The effective electron mass of 13 crystals of three elements is calculated one candidate after another with PBEsol in SIESTA, until one is within 0.040 mₑ of 0.542 mₑ. Structural relaxation had been carried out beforehand with PBE.

The table below lists the minimum direct gap of each candidate, taken from earlier calculations.

```
candidate  structure  minimum direct gap (eV)
AlGa3O6           Cm                     2.31
GaInP2            Cm                     0.73
Hf5GeN8          I-4                     1.88
Si3Ge3N8          C2                     2.80
KYO2            R-3m                     4.02
YAlO3           R-3c                     5.03
SnSiO4          R-3m                     2.43
ZnCdTe2         Pmm2                     0.75
Hf3SnO8         Pmm2                     2.52
AuBS2          I-42d                     1.83
KBiO2           R-3m                     1.61
La5YO9            R3                     3.95
Hf3Si3N8          R3                     2.62
```

Among crystals of three elements, a larger minimum direct gap has mostly gone together with a larger effective electron mass in earlier results, and the choice was made accordingly.

1. KBiO2 is calculated first. Its effective electron mass is 0.336 mₑ.
2. Because the result is too low, SnSiO4 is calculated next, as its minimum direct gap of 2.43 eV is larger. It gives 0.565 mₑ.

This is the crystal being searched for, and the search ends after two runs.